Which crystal has a lattice parameter a of 7.0711 Å, within 0.1000 Å? There are 10 crystals of space group P1 that contain phosphorus to choose from. We calculate the lattice parameter a for one at a time, with PET-OMat-S+D3(BJ) in UPET.

Each candidate comes with a known mean atomic mass, shown in the table.

| candidate | mean atomic mass (u) |
|---|---|
| Ga5SbAsP3 | 64 |
| In12BiSb2As3P6 | 93 |
| ZnCdAsPS6 | 48 |
| In7Sb3As3P | 102 |
| Cd2GeSnP4 | 68 |
| Cd4AsPCl2 | 78 |
| Al7Sb3As3P | 58 |
| Al12BiSb2As3P6 | 49 |
| Cd2GeSnAsP3 | 73 |
| Al3GaIn2P2N4 | 42 |

Among crystals of space group P1 that contain phosphorus, a higher mean atomic mass mostly goes with a larger lattice parameter a. This is known from earlier results, and it guides our choice.

Start with ZnCdAsPS6. Its lattice parameter a is 6.1258 Å. The value is below the target. The next candidate should have a higher mean atomic mass. We take Ga5SbAsP3, whose mean atomic mass is 64 u. The result is 5.6228 Å. For Ga5SbAsP3 the value moved the wrong way. The rule of thumb fails here. The mean atomic mass alone does not decide the result. We continue. We are too low. A crystal with a higher mean atomic mass should help. In12BiSb2As3P6 has 93 u and gives 8.6558 Å. The last two results define a straight line. On it, the target falls at a mean atomic mass of about 78 u. Cd4AsPCl2 comes closest, with 78 u, and gives 8.1416 Å. Too high. We move to a lower mean atomic mass and choose Cd2GeSnP4 (68 u). This gives 7.0383 Å. So this is the crystal we wanted. The search took five runs.